To find the strain along [110] under uniaxial stress at which the transverse strain of LaAlO3 (cubic perovskite) comes to -0.6 %, give or take 0.1 %, I did a series of PBEsol runs in VASP 6.6.1. Runs are possible at -3, -1.5, +1.5 and +3 % and at no other settings.

Starting at -1.5 %, I get 0.3 %. The result so far is too high. Since a crystal that is stretched in one direction usually shrinks across it, I moved to +1.5 %, which gives -0.3 %. A straight line through the last two runs reaches the target at about +3.0 %. The nearest setting available is +3 %, which gives -0.6 %. The target of -0.6 % is met within the tolerance, and the search stops.

Below is the full list of runs, in the same order as I carried them out.

```
strain (%)	transverse strain (%)
-1.5	0.3
1.5	-0.3
3	-0.6
```